Our goal was a volume per atom of 15.3 Å³, within 0.1 Å³, for ZrZn2AuPd4 (R-3m). The question was which pressure gave this, and we found out by calculation with SevenNet-l3i5 in SevenNet 0.13.0. We could only run calculations at 0, 2.5, 5 and 10 GPa, so we limited the search to these settings.

At 0 GPa, the first calculation gave 16.3 Å³. At this point the value was too high. We knew that pressure lowers the volume per atom, so we chose 5 GPa as the next setting, on the side that this pointed to. It gave 15.7 Å³. A straight line through the last two runs reached the target at about 8.3 GPa. The nearest setting available was 10 GPa, which gave 15.3 Å³. This was within the tolerance, so the search stopped here.

The following table summarizes each run described above, from the first to the last.

| pressure (GPa) | volume per atom (Å³) |
|---|---|
| 0 | 16.3 |
| 5 | 15.7 |
| 10 | 15.3 |